Which pressure gives La2AlRuO6 (P4/mmm) the mean nearest-neighbour distance I want

The question here is which pressure gives La2AlRuO6 (P4/mmm) a mean nearest-neighbour distance of 2.0485 Å, within 0.0020 Å. I calculated it with PET-OMat-S in UPET 0.3.1. The only settings available for runs are 0, 3, 6, 9 and 12 GPa.

First run: 0 GPa, result 2.0779 Å. The result so far is too high. Since pressure usually brings the atoms closer together, I moved to 3 GPa, which gives 2.0671 Å.

A straight line through the last two runs reaches the target at about 8.2 GPa. The nearest setting available is 9 GPa, which gives 2.0477 Å. This meets the target of 2.0485 Å within the tolerance, and I stopped after three runs.

I have put every run from the steps above into the following table, in the order they were made.

```
pressure (GPa)  mean nearest-neighbour distance (Å)
0                                            2.0779
3                                            2.0671
9                                            2.0477
```